## Matching a target band gap within sheets that contain gallium

Which of 15 sheets that contain gallium comes to a band gap of 1.890 eV, give or take 0.080 eV? To find out, PBE calculations in VASP 6.6.1 are run for one candidate at a time. Earlier calculations have already provided the mean nearest-neighbour distance of every candidate, summarised in the table that follows.

```
candidate     mean nearest-neighbour distance (Å)
Al4Ga2Se3S3                                  2.37
Ga2SbPSe6                                    2.45
Ga2Tl2Se3S                                   2.59
GaSnSbSe4                                    2.79
Ga2In2Se3S                                   2.54
Ga4Bi2Te3Se6                                 2.66
GaTeCl                                       2.35
Ga4Se3S                                      2.44
NaGaO2                                       1.92
GaAsTeSe2                                    2.67
GaGeBiTe4                                    2.91
Ga2In2TeS3                                   2.48
NbGaS4                                       2.47
AlGa4InSe6                                   2.49
MnAlGaTe4                                    2.68
```

Within sheets that contain gallium, previous results suggest that a larger mean nearest-neighbour distance usually comes with a smaller band gap, so the mean nearest-neighbour distance serves as a guide.

The crystal MnAlGaTe4 comes first, and its band gap turns out to be 0.000 eV.

That is too low, so a crystal with a smaller mean nearest-neighbour distance is chosen next: GaTeCl, whose mean nearest-neighbour distance is 2.35 Å. It gives 2.296 eV.

The last two results, taken on a straight line, point to a mean nearest-neighbour distance of about 2.41 Å, so Ga4Se3S is chosen, whose mean nearest-neighbour distance of 2.44 Å is closest among those left. It gives 1.881 eV.

The value is close enough to the target of 1.890 eV, so the search ends with this crystal.